### Picking a candidate from crystals of space group Imm2 that contain platinum with a given density of states near the Fermi level

The question is which of 12 crystals of space group Imm2 that contain platinum has a density of states near the Fermi level of 0.69 states/eV per atom, within 0.02 states/eV per atom. The density of states near the Fermi level is calculated with PBEsol in Quantum ESPRESSO 7.5, one candidate at a time.

Here are the candidates with their mean atomic mass, which is known beforehand.

```
candidate   mean atomic mass (u)
CoCu3Pt3                     119
La2GaPt2As                   135
FeNiPt                       103
NiPtMo                       117
MnPtTe2                      126
NbNiPt                       116
ScAu7Pt                      180
HfAu7Pt                      195
FeCoPt                       103
PdPtW                        162
FePt                         125
CoNiPt                       104
```

What helps in picking candidates is that, for crystals of space group Imm2 that contain platinum, earlier results mostly pair a higher mean atomic mass with a lower density of states near the Fermi level. Starting with HfAu7Pt, the result is 0.49 states/eV per atom. We are below the target, so I chose PdPtW, which has a lower mean atomic mass (162 u). The calculation gives 0.56 states/eV per atom. That is too low, so the next candidate should have a lower mean atomic mass: MnPtTe2, with 126 u. It gives 0.60 states/eV per atom. To bring the value up, the next candidate needs a lower mean atomic mass. That is NbNiPt, with 116 u, which gives 0.69 states/eV per atom. So this crystal is the one, found after four runs.